# Worked exercise: setting the density of AlBSbN (Pmm2) through the pressure

The exercise asked at which pressure the density of AlBSbN (Pmm2) reached 5.182 g/cm³, within 0.030 g/cm³. Calculations with PBEsol in VASP were used to answer it. Only 0, 3, 6, 9 and 12 GPa were open to calculation, so the answer had to be chosen from among these values.

A first run was made at 0 GPa. It gave 4.983 g/cm³.

At this stage the value was too low. It is known that pressure raises the density. The search therefore continued with 3 GPa, and the result was 5.165 g/cm³. This fell within the tolerance, so the search was complete after two runs.